We want to find the pressure at which SnS2 (CdI2 type) has an elastic constant C44 of 21.35 GPa, give or take 0.80 GPa. To get there, we run PBE+D3(BJ) in Quantum ESPRESSO. The runs are limited to 0, 1.5, 3, 4.5 and 6 GPa, with nothing in between.

At 1.5 GPa, the result is 16.74 GPa. The value is below the target, but one run doesn't tell us which way to move. At 0 GPa we get 11.57 GPa. The linear estimate from the last two runs puts the target at about 2.8 GPa. At 3 GPa, the nearest option, we get 20.92 GPa. So we're within the tolerance, and that ends the search.